At what pressure is the volume per atom of Se2C (Pnma) equal to 26.2 Å³, within 0.7 Å³? HSE06+D3 calculations in VASP give the answer. Runs are possible only at the following settings: 0, 2, 4 and 8 GPa.

First run: 0 GPa, result 33.5 Å³.

So far the result is too high. Because pressure lowers the volume per atom, the search moves to 2 GPa, which gives 25.8 Å³. This is within the tolerance of the target, so the search ends.